Using strain along [001] under uniaxial stress to adjust the transverse strain of Si2Ge3Sn (I-4m2)

For Si2Ge3Sn (I-4m2), the transverse strain depends on the strain along [001] under uniaxial stress. We look for the setting that gives 0.35 %, within 0.04 %, using GFN1-xTB in tblite 0.8.0. The available settings are limited to -1, -0.5, +0.5 and +1 %. Other settings cannot be computed.

Our first run is at +1 %. It yields -0.35 %. Here the result is too low. Since a crystal that is stretched in one direction usually shrinks across it, we can tell where to look rather than guess. The next run uses -0.5 %, and it yields 0.17 %.

Following the straight line through the last two runs leads to about -1.02 %. So the next run is at -1 %, which yields 0.36 %. This meets the target of 0.35 % within the tolerance. The search took three runs.